Crystals that contain magnesium: a search by lattice thermal conductivity at 300 K

We search 10 crystals that contain magnesium for one with a lattice thermal conductivity at 300 K of 20 W/(m K), allowing 1 W/(m K) either way. Each candidate is calculated on its own, with PET-OMat-S+D3(BJ) in UPET. From earlier calculations we already know the Debye temperature of each candidate. Here they are:

```
candidate           elastic Debye temperature (K)
MgCu2GeTe4 (I-42m)                          198.9
MgZn2Te2Se (I-4m2)                          213.9
MgO (rock salt)                             929.5
Mg4ZnO5 (I4/mmm)                            802.9
Mg3PbSe4 (P-43m)                             85.2
RbMgSb (P4/nmm)                             192.5
Mg2PI (R-3m)                                326.9
Mg3TeSe2 (I-4m2)                            211.4
CsMgSb (P4/nmm)                             168.4
Mg3HgSe4 (P-43m)                            192.9
```

Earlier results for crystals that contain magnesium show that those with a higher Debye temperature mostly have a higher lattice thermal conductivity at 300 K. We use this to guide our choice. We start with CsMgSb. Its lattice thermal conductivity at 300 K comes out as 2 W/(m K). That is too low, so next we try a crystal with a higher Debye temperature: Mg2PI, whose Debye temperature is 326.9 K. It gives 3 W/(m K). Since the result is too low, the next candidate should have a higher Debye temperature. We take Mg4ZnO5 (802.9 K) and get 20 W/(m K). Mg4ZnO5 meets the target with 20 W/(m K), after three runs.